### Screening films that contain iodine for a given electron affinity

Which of 8 films that contain iodine has an electron affinity of 2.9 eV, within 0.1 eV? The electron affinity is calculated for one candidate at a time, with HSEsol in VASP. The geometries come from an earlier relaxation with PBE.

Earlier calculations give the band gap of each candidate. The table below lists them.

| candidate | crystal structure | film | band gap (eV) |
|---|---|---|---|
| KI(110) | CsCl type | 9.2 Å | 3.886 |
| CsKI2(110) | – | 11 Å, K at the surface | 4.230 |
| BiSeI(010) | Pnma | 4.2 Å | 2.755 |
| Y3C2I(11-20) | P-3m1 | 3.7 Å | 0.373 |
| CsTlI2(110) | – | 11 Å, Tl at the surface | 3.570 |
| CsPbI3(010) | Pnma | 9.8 Å | 3.498 |
| CsRbI2(110) | – | 11 Å, Rb at the surface | 4.274 |
| CsI(110) | – | 11 Å, Cs at the surface | 4.384 |

Earlier results for films that contain iodine show that those with a larger band gap mostly have a smaller electron affinity. This trend guided the choice of candidates.

The first candidate is BiSeI(010). Its electron affinity is 3.9 eV. The result is too high. The next crystal, CsI(110), has a larger band gap of 4.384 eV. It yields 1.5 eV. The last two results define a straight line. It reaches the target near a band gap of 3.434 eV. CsPbI3(010), with 3.498 eV, is closest. It yields 2.9 eV. This crystal is therefore the one sought.